Pressure needed for a given band gap in SiS2 (P2_1/c)

At what pressure does the band gap of SiS2 (P2_1/c) come to 2.443 eV, within a tolerance of 0.040 eV? Calculations with rVV10 in VASP are used to find out. Calculations for this entry are available only at 0, 2, 4 and 8 GPa.

The search begins at 2 GPa, where the result is 2.631 eV.

That is above the target, but one run alone does not reveal the direction to take. A second run at 0 GPa yields 2.897 eV.

By a linear estimate from the last two runs, the target should lie near 3.4 GPa. Using the closest available setting, 4 GPa, gives 2.451 eV.

With this the result falls inside the tolerance, so no further runs are needed.

The following table gathers all of these runs in the order in which they were carried out.

```
pressure (GPa)  band gap (eV)
2                       2.631
0                       2.897
4                       2.451
```